For Nb (bcc), the pressure is sought at which the mean nearest-neighbour distance equals 2.8212 Å, within 0.0020 Å. Calculations with PBEsol, carried out in VASP 6.6.1, provide the answer. It should be understood that results can be obtained solely at 0, 2, 4, 6 and 8 GPa.

Starting at 6 GPa, one obtains 2.8038 Å. The next run uses 2 GPa and gives 2.8225 Å. This setting was chosen because the value so far was too low, and pressure usually brings the atoms closer together. It agrees with the target of 2.8212 Å within the tolerance, which concludes the search. Exactly 2.8212 Å would, on interpolation between the runs, correspond to a setting of about 2.28 GPa.